The question is which of 10 bismuth-doped crystals that contain nitrogen has a change in volume per atom of 3.3 %, within 0.1 %. The change in volume per atom is calculated for one candidate at a time, with SevenNet-0 in SevenNet.

The table below gives the distance to the site's neighbours for each candidate. These values come from earlier calculations.

| candidate | crystal structure | defect | mean distance to neighbours (Å) |
|---|---|---|---|
| Zr2Hf2C3N | R-3m | Bi-doped, cell of 32 atoms | 2.4965 |
| TaNbCN | Amm2 | Bi-doped, cell of 24 atoms | 2.4802 |
| Si2N2O | Cmc2_1 | Bi-doped, cell of 30 atoms | 2.1446 |
| Si3Ge3N8 | Imm2 | Bi-doped, cell of 28 atoms | 2.1130 |
| Nb2CN | P-3m1 | Bi-doped, +2% biaxial strain in the (0001) plane, cell of 36 atoms | 2.4416 |
| Zr2TiN3 | I4/mmm | Bi-doped, cell of 30 atoms | 2.4926 |
| TaN | WC type | Bi-doped, cell of 36 atoms | 2.4693 |
| TaNb5N6 | Cm | Bi-doped, cell of 36 atoms | 2.5232 |
| TaWMoN3 | R3 | Bi-doped, cell of 24 atoms | 2.4810 |
| Si2GeN4 | P2_1/m | Bi-doped, cell of 28 atoms | 2.0846 |

For bismuth-doped crystals that contain nitrogen, earlier results link distance to the site's neighbours and change in volume per atom. When the distance to the site's neighbours is larger, the change in volume per atom is mostly smaller. This guides the search.

1. Bi-doped TaNbCN is the first candidate. It gives a change in volume per atom of 4.6 %.
2. The value is too high. We therefore choose a crystal with a larger distance to the site's neighbours. That crystal is Bi-doped TaNb5N6, with 2.5232 Å. It gives 2.8 %.
3. A linear estimate from the last two results points to a distance to the site's neighbours of about 2.5113 Å. The closest remaining candidate is Bi-doped Zr2Hf2C3N, with 2.4965 Å. Its result is 2.4 %.
4. The result for Bi-doped Zr2Hf2C3N is further from the target than before. This runs against the rule of thumb. Other factors besides the distance to the site's neighbours play a part. The search continues. Since the result is too low, the next candidate has a smaller distance to the site's neighbours. It is Bi-doped TaWMoN3, whose distance to the site's neighbours is 2.4810 Å. The calculation gives 3.3 %.

The result lies within the tolerance. So this is the crystal sought.